Tuning the density of Ti3VO8 (Cm) by share of Ti replaced by Hf

The question considered here is the share of Ti replaced by Hf at which Ti3VO8 (Cm) attains a density of 4.398 g/cm³, with a tolerance of 0.200 g/cm³. Calculations with PBE, carried out in VASP, are used to answer it. Calculations are available only at 0, 33.3, 66.7 and 100 %.

The search begins at 100 %, where the result is 7.058 g/cm³. A value that is too high at the very edge of the range leaves only one direction open. Accordingly, 66.7 % is tried next, with a result of 6.026 g/cm³. A linear estimate from the last two runs places the target at about 14 %. The run is made at 0 %, the nearest available setting, and gives 3.690 g/cm³. On a linear estimate from the last two points, the target would be met at about 20 %. A run at 33.3 %, the nearest setting available, gives 4.893 g/cm³. The target of 4.398 g/cm³ lies between the results for 0 % and 33.3 %, which are neighbouring settings, but neither result is within the tolerance. The closer of the two is 33.3 %, with 4.893 g/cm³. Linear interpolation between the two results reaches the target at about 20 %.

A complete list of the runs, in the order in which they were made, is given in the table below.

```
share replaced (%)  density (g/cm³)
100                           7.058
66.7                          6.026
0                             3.690
33.3                          4.893
```